For Ti3O (P312), the in-plane stress depends on the biaxial strain in the (0001) plane. The aim is to find the setting that gives −1.3 GPa within a tolerance of 0.2 GPa, and CHGNet 0.3.0 calculations in the chgnet package are used for this. Only a limited set of settings is available for the calculations, namely -2, -1, +1 and +2 %.

First, the calculation is carried out at +2 %. The result is 1.6 GPa. The next setting is fixed by the observation that more stretching needs more tensile stress. As the present value is too high, the run is made at +1 %. It gives 0.6 GPa. From a linear estimate based on the last two results, the target should be reached near −0.9 %. The run is therefore made at −1 %, the closest setting available, and −0.7 GPa is obtained. The linear estimate from the last two runs is about −1.9 %. Since −2 % is the nearest available setting, it is chosen, and it gives −1.4 GPa. This value is accepted, as it lies within the tolerance of the target.

The table below lists the runs described above, in the order in which they were performed.

```
strain (%)  in-plane stress (GPa)
2                             1.6
1                             0.6
−1                           −0.7
−2                           −1.4
```